We want to find the biaxial strain in the (100) plane at which the volume per atom of In2Si2O7 (C2/m) comes to 12.051 Å³, to within 0.010 Å³, and use PET-OMAD-S calculations in UPET 0.3.1 for this purpose. Runs exist for 0, +0.75, +1.5 and +2.25 % and for no other settings, so the question has to be answered on this grid.

The first run, at +0.75 %, gives 12.148 Å³. As stretching a crystal usually gives it more volume, and the present value is too high, the search moves towards 0 %. With this setting we obtain 12.050 Å³. This result is close enough to the target of 12.051 Å³, and the search stops after two runs. If we interpolate between the runs, the value 12.051 Å³ itself is reached at roughly +0.008 %.